### Worked example: which of the crystals that contain silver has the wanted volume per atom

The task is to find, among 12 crystals that contain silver, a crystal with a volume per atom of 13.14 Å³, within 0.30 Å³. The volume per atom is computed for one candidate after another, using PBE+U in VASP 6.6.1.

The table below gives the known mean atomic mass of every candidate.

```
candidate             mean atomic mass (u)
Hf2NiAgF11 (C2/m)                    48.83
VCrAgO4 (Cmcm)                       39.26
LiMn2AgF6 (P2_1/m)                   33.87
CoAg2SnO4 (Pc)                       57.17
CsCoAgF4 (P2_1/c)                    53.67
Na2MnAgO3 (P4_2/mnm)                 36.68
Gd6Ag23Ge (Fm-3m)                   116.57
YCr2AgO6 (Pmn2_1)                    39.68
VAgGe2O6 (C2/c)                      40.01
Li4VAg3O6 (R3)                       35.59
BaMnAgF6 (Cc)                        46.01
KMnAgO2 (Ama2)                       46.78
```

Earlier results give us a guide for crystals that contain silver. The mean atomic mass and the volume per atom mostly rise together in them. So a higher mean atomic mass points to a larger volume per atom.

Step 1: calculate BaMnAgF6. The result is 17.96 Å³. The result exceeds the target. The next candidate should have a lower mean atomic mass. We take LiMn2AgF6, whose mean atomic mass is 33.87 u, and obtain 12.98 Å³. This lies within the tolerance. The search therefore stops at this crystal.